# The in-plane stress of WMoSe3S (P3m1) as a function of biaxial strain in the (0001) plane

We want to find the biaxial strain in the (0001) plane at which the in-plane stress of WMoSe3S (P3m1) comes to −4.3 GPa, to within 0.6 GPa, and use PBE+D3(BJ) calculations in GPAW for this purpose. Runs exist for -2, -1, +1 and +2 % and for no other settings, so the question has to be answered on this grid.

The search begins at +2 %, where the value is 4.5 GPa. Our current result is too high. We know from physics that more stretching needs more tensile stress. This points to −1 % as the next setting, and the calculation gives −2.5 GPa.

Drawing a straight line through the last two results, we expect the target near −1.8 %. We run the closest available setting, −2 %, and obtain −5.3 GPa. The search therefore ends without a setting that reaches the target within the tolerance. The results for −2 % and −1 %, which sit next to each other in the range, bracket the target of −4.3 GPa, but both lie outside the tolerance. The best we can report is −2 %, with −5.3 GPa, and a linear interpolation places the target at roughly −1.6 %.